Among 11 crystals that contain gallium, I looked for one with a band gap of 2.92 eV within 0.10 eV, calculating the band gap with r2SCAN in VASP 6.6.1 for one candidate at a time.

The following table gives the previously calculated volume per atom for each candidate.

```
candidate    structure  volume per atom (Å³)
Ga3As2P           P3m1                  21.9
Ga4Sb3P           P3m1                  26.6
GaAs             I-4m2                  22.6
GaAl3N4           Pmm2                  10.7
Ga3AlN4             Pm                  11.2
Ga3BAs4             Cm                  20.3
GaSb       zinc blende                  28.8
GaAlN2            P3m1                  10.9
Ga3AlN4             P1                  11.1
Ga4Sb3As          P3m1                  27.3
AlGaBi2          P-4m2                  32.3
```

Among crystals that contain gallium, a larger volume per atom has in earlier calculations mostly gone together with a smaller band gap, and I relied on this to choose the next candidate. I began with GaAlN2 and found a band gap of 3.38 eV. This is too high, so I turned to a crystal with a larger volume per atom: Ga3AlN4 (Pm), whose volume per atom is 11.2 Å³. It gave 2.86 eV. This crystal is therefore the one I was looking for.